Among 13 crystals of space group R3 that contain arsenic, one with a volume per atom of 29.22 Å³, within 0.70 Å³, was to be found. Candidates were calculated one at a time with PBE+U in VASP 6.6.1.

Known values of the mean atomic mass for all candidates are listed below.

| candidate | mean atomic mass (u) |
|---|---|
| InCo2AsO6 | 40.36 |
| Mn3AsO4F3 | 32.79 |
| Ni3AsO4F3 | 33.82 |
| Sr11Gd3In3As12 | 92.38 |
| Eu14Ga3As9P3 | 107.03 |
| Sr11Eu3Sn3As12 | 92.24 |
| MnFe2AsO6 | 33.75 |
| Gd14Sn3As12 | 119.20 |
| CsMnAs3O9 | 39.76 |
| Co3AsO4F3 | 33.88 |
| Fe3AsO4F3 | 33.04 |
| KFeAs3O9 | 33.12 |
| GaFe2AsO6 | 35.23 |

The candidates were chosen with the help of earlier results for crystals of space group R3 that contain arsenic, in which a higher mean atomic mass mostly goes together with a larger volume per atom.

First, CsMnAs3O9 was calculated, with a result of 19.96 Å³. Too low a result was obtained, and the next candidate, Sr11Gd3In3As12, was picked for its higher mean atomic mass of 92.38 u. Its result is 28.91 Å³. The tolerance is met, so this is the crystal that was being looked for.